Target for CdAuPdPt (P2/m): a density of 15.4 g/cm³, within 0.1 g/cm³. I change the biaxial strain in the (001) plane and calculate each setting with PBEsol in VASP. I can only run the calculations at -1.5, 0, +1.5 and +3 %.

I started at 0 % and got 15.7 g/cm³. So far the result is too high. I know that stretching a crystal usually lowers its density, so the next setting to try was +1.5 %. It gave 15.4 g/cm³. That matches 15.4 g/cm³ within tolerance. Done.